Which of the crystals that contain germanium has the wanted minimum direct gap

Which of these 15 crystals that contain germanium has a minimum direct gap of 2.7 eV, within 0.1 eV? We find out by calculating one candidate after another with G0W0@PBE in VASP. Before these calculations, the structures had been relaxed with rVV10. Each candidate with its mean atomic mass, which we already have:

```
candidate          mean atomic mass (u)
Ge2TeSe (Pmc2_1)                     88
GeS (Pnma)                           52
SiGeP2 (P3m1)                        41
GeTe (wurtzite)                     100
Ge3SnSe2S2 (Pm)                      70
Ge4TeSe2S (Pm)                       76
GeSe (Pnma)                          76
Y2Ge2Te5 (P-3m1)                    107
Ge2Sb2Te5 (P-3m1)                   114
GeTe (R3m)                          100
Ge2SeS (Pmn2_1)                      64
Sc2Ge2Te5 (P-3m1)                    97
MgGe2SnO4 (P4mm)                     44
GeTe (rock salt)                    100
Sc2Ge2Se5 (P-3m1)                    70
```

Earlier results on crystals that contain germanium link the two properties. Where the mean atomic mass is higher, the minimum direct gap is mostly smaller, and this guides which candidate to try.

First candidate: GeTe (wurtzite). Its minimum direct gap comes out at 1.4 eV.

Too low, so we go to a lower mean atomic mass: MgGe2SnO4 (44 u), which gives 2.7 eV.

That settles it. This crystal is the one looked for.